## How to tune the lattice parameter a of Se (P3_221) through the share of Se replaced by Te

Here we search for the share of Se replaced by Te that gives Se (P3_221) a lattice parameter a of 3.887 Å, to within 0.002 Å. The calculations are done with LDA, using SIESTA 5.4.2. The settings available to us are limited to 0, 1.85, 3.7 and 5.56 %, so the search has to stay within these values.

The first run, at 3.7 %, gives 3.906 Å. We are too high so far. A single run does not show which way to go, so a second run at 1.85 % is needed. It gives 3.893 Å. The value moved toward the target without reaching it. The next run goes further, to 0 %, and gives 3.884 Å. The search stops here with no match. A straight line between the results for 0 % and 1.85 % reaches 3.887 Å at about 0.6 %, but those two neighbouring settings are the nearest we can use, and neither result is within the tolerance. The closer one is 0 %, at 3.884 Å.